# Locating a given maximum atomic orbital moment among crystals that contain ruthenium

Among 8 crystals that contain ruthenium, a crystal with a maximum atomic orbital moment of 0.030 μB, to within 0.002 μB, was sought. Candidates were calculated one after another with r2SCAN+SOC, using VASP. The atomic positions and cell shapes were taken from an earlier relaxation with r2SCAN. Earlier calculations had already provided the maximum atomic spin moment for each candidate, as shown below.

\begin{tabular}{lr}
\hline
candidate & max. spin moment of an atom (μB) \\
\hline
SrRuO3 (I4/mcm) & 1.424 \\
Ca2LiRuO6 (I4/m) & 0.729 \\
Sr2CaRuO6 (I4/m) & 1.409 \\
Sr2ZrRuO6 (I4/m) & 1.456 \\
Sr2TiRuO6 (Fm-3m) & 1.432 \\
Sr2LiRuO6 (I4/m) & 0.713 \\
SrCaRu2O6 (P4/mmm) & 1.471 \\
MnAlRu2 (Heusler) & 2.942 \\
\hline
\end{tabular}

In earlier results for crystals that contain ruthenium, crystals whose maximum atomic spin moment was larger mostly had a smaller maximum atomic orbital moment. Candidates were chosen with this in mind.

The first calculation, for MnAlRu2, yielded 0.026 μB.

Being too low, the result led to the choice of SrCaRu2O6, a crystal with a smaller maximum atomic spin moment of 1.471 μB, which yielded 0.009 μB.

Contrary to the rule of thumb, the calculation for SrCaRu2O6 led away from the target. The maximum atomic spin moment was therefore not a complete guide. As the value fell short of the target, the next candidate was Sr2LiRuO6, whose maximum atomic spin moment was smaller at 0.713 μB. The result was 0.075 μB.

By a linear estimate from the two latest results, the target corresponds to a maximum atomic spin moment of about 1.230 μB. The closest remaining candidate, Sr2CaRuO6 at 1.409 μB, yielded 0.030 μB.

The crystal that met the target was Sr2CaRuO6, with 0.030 μB, found after four runs.